Our task is to find the biaxial strain in the (0001) plane for which the band gap of SiC (wurtzite) comes to 2.248 eV, allowing a deviation of 0.010 eV. The calculations are done with PBEsol in GPAW 26.7.0. Only a fixed set of settings is available for the runs, namely -0.75, 0, +0.75 and +1.5 %.

We begin at 0 % and obtain 2.121 eV. The value is below the target. With only one point we cannot yet say in which direction to move, so we try -0.75 % next and get 2.023 eV. Drawing a straight line through the last two results, we expect the target near +0.97 %. We take the closest setting we can, +0.75 %, and get 2.212 eV. We moved in the right direction but stopped short of the target. Going on to +1.5 % gives 2.252 eV. That is close enough to the target of 2.248 eV, and no further runs were needed. In total the search took four runs. If we interpolate between the runs, the setting for exactly 2.248 eV comes out at about +1.425 %.

To see the runs side by side, the table below gives each of them in the order it was carried out.

| strain (%) | band gap (eV) |
|---|---|
| 0 | 2.121 |
| -0.75 | 2.023 |
| 0.75 | 2.212 |
| 1.5 | 2.252 |